The task: find the biaxial strain in the (001) plane at which Al2Ga2Sb3P (Pm) has a maximum zone-centre phonon frequency without LO shift of 401.8 cm⁻¹, within 1.0 cm⁻¹. We calculate with MACE-MPA-0+D3(BJ) in MACE 0.3.16. We treat the settings as a discrete list: 0, +0.75, +1.5 and +2.25 %. A run at any value outside this list is not possible.

The first run, at 0 %, gives 407.8 cm⁻¹. Our first choice is the setting at one end of the range, and the result is too high. Only one side is left to search. We continue with +0.75 %, which gives 401.2 cm⁻¹. We are now within the tolerance, so no further run is needed. The search takes two runs in total.